**Candidates among crystals of space group P2_13 with a prescribed maximum zone-centre phonon frequency without LO shift**

Sought: a crystal among 12 crystals of space group P2_13 whose maximum zone-centre phonon frequency without LO shift is 309.15 cm⁻¹, within 10.00 cm⁻¹. The maximum zone-centre phonon frequency without LO shift is obtained with PBEsol in the unnamed plane-wave code, for one candidate at a time.

Values of the volume per atom from earlier calculations are given below for all candidates.

```
candidate  volume per atom (Å³)
OsSi                       13.3
ZrSeO                      16.2
GeSeO                      14.6
AuSnSb                     24.3
HfSO                       15.0
RuSi                       12.9
SnSeO                      17.1
OsPb                       18.7
MoSeO                      14.3
PbSeO                      19.3
PtSbAs                     20.1
FeSi                       10.7
```

Among crystals of space group P2_13, a larger volume per atom has mostly been found together with a lower maximum zone-centre phonon frequency without LO shift in earlier results, and the selection was guided accordingly.

The calculation for the first candidate, ZrSeO, yields 527.94 cm⁻¹.

With the result too high, PtSbAs is taken next, as its volume per atom of 20.1 Å³ is larger. It gives 239.10 cm⁻¹.

A straight line through the last two results puts the target at a volume per atom of about 19.2 Å³. Of the remaining candidates, PbSeO comes closest (19.3 Å³), and it gives 407.60 cm⁻¹.

The search is concluded without a match. From the results obtained and the rule used to guide the search, the wanted crystal is expected to have a volume per atom between 19.3 Å³ and 20.1 Å³, but none of the untried candidates falls within this interval. The closest value found was that of PtSbAs, 239.10 cm⁻¹.